### Screening crystals of space group Imm2 by band gap

Among 9 crystals of space group Imm2, one with a band gap of 3.218 eV, within 0.100 eV, was sought. Candidates were calculated one after another with LAK in VASP 6.6.1. All structures were taken from prior relaxations with PBE+D3(BJ).

Each candidate's mean atomic mass was available in advance and is tabulated here.

```
candidate,mean atomic mass (u)
Nb2WSnSe8,93.3
AlB7As8,43.9
ZrNb2WSe8,91.1
AlB3Sb4,68.3
AlB7N8,13.4
AlB3N4,14.4
Nb2WMoSe8,91.4
AlB7P8,21.9
AgNO2,38.5
```

Among crystals of space group Imm2, a higher mean atomic mass had mostly gone with a smaller band gap in earlier results. The search used this as a guide, within crystals of space group Imm2 only.

For AlB7N8, the first candidate, the result was 3.323 eV. Above target, so the search moved to a higher mean atomic mass: AlB3N4 (14.4 u) gave 3.149 eV. This was the crystal sought, and the search for 3.218 eV ended after two runs.